At which biaxial strain in the (001) plane does the mean nearest-neighbour distance of MgZn2Be2O5 (Cm) reach 1.763 Å, within 0.001 Å? Calculations with CHGNet 0.3.0 in the chgnet package are used to answer this question. Within this study, a crystal can be computed at -3, -1.5, 0, +1.5 and +3 % only.

An initial run is made at 0 %, and it gives 1.776 Å.

It is well established that stretching a crystal usually moves its atoms apart. As the current result was too high, the setting -3 % was the sensible next choice, and it returned 1.763 Å. That is close enough to the target of 1.763 Å, so the search stops after two runs.